We sought to identify which of 11 crystals of space group Cc has a minimum direct gap of 1.2 eV, to within 0.1 eV, by calculating the minimum direct gap of one candidate at a time with PBE in VASP. Earlier calculations provide the mean nearest-neighbour distance of each candidate. These are collected in the following table.

```
candidate  mean nearest-neighbour distance (Å)
Ti2N2O                                    1.89
SiGeSnSe6                                 2.37
Si2Ge3Sn                                  2.46
Hf2N2O                                    2.06
SiO2                                      1.62
HfAu2S3                                   2.34
Li2GeS3                                   2.28
In2PbO4                                   2.10
AlGa2N3                                   1.92
SiGeSnO6                                  1.73
Zr2N2O                                    2.07
```

Earlier data for crystals of space group Cc suggest that the mean nearest-neighbour distance and the minimum direct gap vary in opposite directions: where the mean nearest-neighbour distance is larger, the minimum direct gap is mostly smaller. The choice of candidates followed this pattern.

1. SiGeSnO6 was calculated first, with a minimum direct gap of 2.5 eV.
2. With the result above the target, the search moved to Hf2N2O, whose mean nearest-neighbour distance is larger at 2.06 Å, and obtained 2.4 eV.
3. The result lies above the target. The next candidate, HfAu2S3, has a larger mean nearest-neighbour distance (2.34 Å) and gave 2.2 eV.
4. To lower the value, a candidate with a larger mean nearest-neighbour distance was selected. Si2Ge3Sn, with 2.46 Å, gave 0.4 eV.
5. A straight line through the last two results places the target at a mean nearest-neighbour distance of about 2.41 Å. Of the remaining candidates, SiGeSnSe6 (2.37 Å) comes closest, and it gave 1.2 eV.

As the value lies within the tolerance, this is the crystal sought, found after five runs.